### Finding the pressure that gives Si2GeC (P-6m2) a chosen density

In this example we want to find the pressure at which the density of Si2GeC (P-6m2) comes to 2.86 g/cm³, within 0.02 g/cm³. We answer this with calculations using rVV10 in the unnamed code. Only 0, 1, 2 and 3 GPa are available as settings for the runs, and any answer must be chosen from among them.

A first run at 2 GPa gives us 2.90 g/cm³.

With a value that is too high, we can use what physics tells us to pick the next setting. In this case pressure raises the density, which points toward 1 GPa, and that setting gives 2.79 g/cm³. The target 2.86 g/cm³ lies between the results for 1 GPa and 2 GPa, which are neighbouring settings, yet neither result falls within the tolerance. The closer of the two is 2 GPa, with 2.90 g/cm³. A straight line between the two results would reach the target at about 1.6 GPa.